To find a surface energy of 1.10 J/m² within 0.05 J/m² among 10 films that contain indium, we calculated the candidates one at a time with PET-MAD-S 1.6 in UPET. From earlier calculations, the candidates have the following values of mean nearest-neighbour distance:

\begin{tabular}{lrrr}
\hline
candidate & crystal structure & film & mean nearest-neighbour distance (Å) \\
\hline
In2Ag(101) & I4/mcm & 11.2 Å & 2.8751 \\
GaInTe2(11-20) & R-3m & 4.2 Å & 2.8035 \\
AlGa2In2Sb5(11-20) & R3m & 6.8 Å & 2.6988 \\
ScZnInO4(11-20) & R3m & 8.5 Å & 1.9917 \\
YIn2N3(10-10) & P-3m1 & 8.9 Å & 2.2067 \\
In2AsP(11-20) & R3m & 8.4 Å & 2.5537 \\
Y2Sc2InN5(110) & I4/mmm & 7.1 Å & 2.2529 \\
YScInN3(010) & Imm2 & 7.1 Å & 2.2866 \\
In2MoO6(001) & P4\_2/mnm & 4.8 Å & 1.9554 \\
AlIn6(100) & C2/m & 11.7 Å & 3.0628 \\
\hline
\end{tabular}

Since earlier results for films that contain indium show a larger mean nearest-neighbour distance mostly going with a lower surface energy, the search follows that pattern when choosing candidates.

1. The first candidate is AlGa2In2Sb5(11-20), with a surface energy of 0.54 J/m².
2. Since that is too low, we pick YScInN3(010), whose mean nearest-neighbour distance is smaller at 2.2866 Å. Its result is 1.13 J/m².

This crystal is the one we were after, and the search ends.